At which share of Cl replaced by Br does the maximum zone-centre vibration frequency of ScAlCl6 (R-3) reach 270.7 cm⁻¹, within 3.0 cm⁻¹? We answer this with PET-OMat-S calculations in UPET 0.3.1. Settings available for runs: 0, 33.3, 66.7, 83.3 and 100 %. Intermediate values are not covered.

The first run, at 33.3 %, gives 313.8 cm⁻¹.

Too high, but one run alone gives no direction. A second run at 0 % gives 323.8 cm⁻¹.

Wrong direction. A run at 66.7 %, on the opposite side, yields 304.6 cm⁻¹.

Not far enough yet. Going further, to 83.3 %, gives 289.6 cm⁻¹.

Still short of the target, so we continue in the same direction to 100 % and get 272.8 cm⁻¹.

This meets the target of 270.7 cm⁻¹ within tolerance, and the search ends after five runs in total.